Which strain along [0001] under uniaxial stress brings the uniaxial stress of Ta2Mo2CN3 (P3m1) to 7.085 GPa, within 0.700 GPa? r2SCAN calculations in VASP are made at several settings to find out. Runs are available only at -1, -0.5, +0.5 and +1 %.

A first calculation at −0.5 % yields −3.500 GPa. So far the value was too low. The next setting, +0.5 %, lies on the side indicated by the fact that more stretching needs more tensile stress. Its result was 3.485 GPa. By a straight line through the two latest values, the target lies at about +1.02 %. At +1 %, the nearest setting, the result is 6.915 GPa. The target of 7.085 GPa is met within the tolerance, and the search is complete.